## Exercise: choosing from crystals that contain aluminium by formation energy

The exercise asked which of 13 crystals that contain aluminium had a formation energy of −0.6299 eV/atom, within 0.0800 eV/atom. The formation energy was calculated with PBEsol in CP2K, one candidate at a time.

Each candidate's volume per atom had been calculated earlier. The values were as follows.

| candidate | volume per atom (Å³) |
|---|---|
| Ta6AlSb (Pm-3) | 17.765 |
| InAlSb2 (P-4m2) | 32.680 |
| TiTaNb2Al8 (Cm) | 15.998 |
| La3ScAl2O9 (Cmmm) | 11.619 |
| TiAl2W3C2 (P3m1) | 13.113 |
| MgAl2C2 (P-3m1) | 11.491 |
| AlGaIn2O6 (Cm) | 11.862 |
| Sc2AlN3 (C2/m) | 10.335 |
| AlNi3 (Cu3Au type) | 10.974 |
| AlRu2Mo (Heusler) | 13.927 |
| BaAl4 (I4/mmm) | 23.409 |
| Al2Ir (I4/mmm) | 14.239 |
| HfAlTlBi2 (P-4m2) | 31.896 |

For crystals that contain aluminium, earlier results indicated that a larger volume per atom mostly went with a higher formation energy. We used this to choose among the candidates. The first candidate was Sc2AlN3, whose formation energy came out as −1.8364 eV/atom. The value lay below the target, so the search moved to a larger volume per atom. For TiTaNb2Al8, with 15.998 Å³, the calculation gave −0.3365 eV/atom. A straight line through the last two results put the target at a volume per atom of about 14.890 Å³. Of the remaining candidates, Al2Ir came nearest, at 14.239 Å³, and gave −0.6511 eV/atom. The calculation for Al2Ir gave −0.6511 eV/atom, which was within the tolerance, so the search ended there.